The target is an ionisation energy of 3.597 eV for Li2O (Pnma), within 0.010 eV. The setting to vary is thickness of a film with (001) faces. Each run uses WC in Quantum ESPRESSO 7.5. Before these calculations, the structures were relaxed. The method for that step was HSE06. The settings at which a calculation may be performed are restricted to 5.8, 8.7, 11.7 and 14.6 Å.

The first run is at 8.7 Å. It gives 3.792 eV.

Too high so far. One point cannot show the trend. The next run is at 5.8 Å, and it gives 3.596 eV. This result is within the tolerance. In total the search used two runs.